This record asks which of 9 films that contain bismuth has an ionisation energy of 5.058 eV, to within 0.090 eV. The ionisation energy is calculated for one candidate at a time with PBEsol in the unnamed plane-wave code. Previous calculations supply the mean nearest-neighbour distance of each candidate, shown in the table that follows.

```
candidate             crystal structure                     film  mean nearest-neighbour distance (Å)
LaBiO4(001)                        C2/c                   10.3 Å                                 2.14
Bi2Se3(010)                        Pnma                    4.1 Å                                 2.69
Bi2SeO6(110)                       Ccce                   10.7 Å                                 1.90
Bi2SO2(100)                        Pnnm                    3.8 Å                                 2.25
K2BiSbTe4(010)                     C2/m                    4.5 Å                                 2.97
Bi2TeO2(101)                     I4/mmm                   11.4 Å                                 2.40
Sr2Ca2Bi2O(100)                    Imm2                    9.6 Å                                 2.69
Sc2Tl5Bi3Te10(11-20)                  –  11 Å, Sc at the surface                                 3.00
BaAgBi(11-20)                  P6_3/mmc                    9.8 Å                                 2.99
```

Earlier work on films that contain bismuth suggests that their mean nearest-neighbour distances and ionisation energies mostly move in opposite directions, a larger mean nearest-neighbour distance going with a lower ionisation energy. That guided the selection here. Starting with Bi2SeO6(110), the calculated ionisation energy is 6.599 eV. Too high. Moving to a larger mean nearest-neighbour distance, the search takes Bi2TeO2(101), at 2.40 Å, which returns 3.960 eV. On a linear estimate the target corresponds to a mean nearest-neighbour distance of about 2.19 Å. Among those left, LaBiO4(001) lies closest with 2.14 Å. Its result is 5.803 eV. Draw a straight line through the last two results. It reaches the target near a mean nearest-neighbour distance of 2.25 Å. The closest remaining candidate is Bi2SO2(100) (2.25 Å), and it gives 5.021 eV. This crystal meets the target within the tolerance, and the search finished after four runs.